We want the volume per atom of ZrO2 (P4_2/nmc) at 11.02 Å³, within 0.07 Å³. Calculations with PBE in the unnamed plane-wave code tell us which share of Zr replaced by Ti achieves this. We treat the settings as a discrete list: 0, 25, 50, 75 and 100 %. A run at any value outside this list is not possible.

A first calculation at 100 % gives 10.22 Å³.

Our first choice is the setting at one end of the range, and the result is too low. Only one side is left to search. We continue with 50 %, which gives 10.99 Å³.

We are now within the tolerance, so no further run is needed. The search takes two runs in total.